We want to find the biaxial strain in the (10-10) plane at which ScInN2 (R-3m) has a Young's modulus of 297.4 GPa, with a tolerance of 4.0 GPa. To do this, we run PBEsol calculations in Quantum ESPRESSO at several settings. Keep in mind that the search is limited to the settings -2.4, -1.2, 0, +1.2 and +2.4 %, because runs can only be carried out at these.

To start, we try 0 %, which gives 278.5 GPa. The value is too low so far. Since one result says nothing about the direction, we try a second setting, +1.2 %, and obtain 258.8 GPa. Assuming the result changes linearly through the last two runs, the target lies at about -1.2 %. Using the nearest possible setting, -1.2 %, we obtain 297.4 GPa. That is close enough to the target of 297.4 GPa, and no further runs were needed. In total the search took three runs.